The aim here is to find the strain along [010] under uniaxial stress that gives Mg2CuO3 (Immm) a uniaxial stress of 2.4 GPa, within 0.2 GPa. I ran the calculations with PBE in VASP. Runs can be done at -1.6, -0.8, +0.8 and +1.6 % and at no other setting.

I began with a run at −1.6 % and got −1.4 GPa.

At this point the result was too low. It is known that more stretching needs more tensile stress, and that told me which side to search on. The next setting was −0.8 %, with a result of −1.2 GPa.

The last step went the right way but not far enough, so I went on to +0.8 %. It gave 1.2 GPa.

The last two runs put the target at about +1.60 % on a straight line. At +1.6 %, the nearest available setting, I got 2.4 GPa.

Since this lies within the tolerance, no further runs were needed. The search took four runs in total.